Here the search runs over 15 crystals with the zinc-blende structure. The aim is a minimum direct gap of 2.6 eV, within 0.2 eV, and each candidate is calculated separately with MS2 in VASP. For each candidate, the mean nearest-neighbour distance is already known from previous calculations, and the table below gathers them.

```
candidate  mean nearest-neighbour distance (Å)
CdTe                                      2.82
SiGe                                      2.41
AlSb                                      2.67
SiC                                       1.88
ScAs                                      2.65
GaSb                                      2.65
ScN                                       2.12
CdS                                       2.55
HfC                                       2.17
BP                                        1.96
GaN                                       1.93
SnC                                       2.18
BeS                                       2.10
BeO                                       1.64
ZrC                                       2.20
```

The choice is guided by what earlier results show for crystals with the zinc-blende structure: a larger mean nearest-neighbour distance usually comes with a smaller minimum direct gap.

Starting with BeS, we find a minimum direct gap of 6.3 eV.

This is too high, so the next candidate should have a larger mean nearest-neighbour distance: ScAs, with a mean nearest-neighbour distance of 2.65 Å. It gives 1.8 eV.

A linear estimate from the last two results places the target near a mean nearest-neighbour distance of 2.55 Å. The closest candidate left is CdS, with 2.55 Å. It yields 1.4 eV.

Contrary to the rule of thumb, CdS lies further from the target. Evidently the mean nearest-neighbour distance is not the whole story, and we continue. Since the value is too low, the next candidate is SiGe, with a smaller mean nearest-neighbour distance of 2.41 Å. Its result is 2.5 eV.

With this, the crystal that matches the target of 2.6 eV has been found.